The pressure is sought at which GaAlAs2 (R3m) has a lattice parameter c of 19.507 Å, to within 0.008 Å. The lattice parameter c is calculated with GFN1-xTB using tblite. Runs can be performed at 0, 0.5, 1 and 1.5 GPa, and at no other setting.

Run 1 is made at 0 GPa and gives 19.613 Å. It is known that pressure usually shortens the lattice parameters. As the value was too high, the search moved to 0.5 GPa, and the result was 19.560 Å. A straight line through the last two runs reaches the target at about 1.00 GPa. The nearest available setting is 1 GPa, which gives 19.509 Å. The result agrees with the target of 19.507 Å within the tolerance, so no further runs were made.